Setting the electron affinity of GaIn5Te4Se2 (single layer) by varying the biaxial strain in its plane

Which biaxial strain in its plane gives GaIn5Te4Se2 (single layer) an electron affinity of 4.23 eV, within 0.02 eV? We address this with PBEsol calculations in GPAW. Calculations are available only at 0, +1, +2 and +3 %.

At 0 %, the first calculation yields 3.95 eV. At the edge of the available range, the first setting gives a value below the target. The search is thus restricted to one side. Setting +2 % is tried next and yields 4.23 eV. This agrees with the target within the tolerance, and the search ends.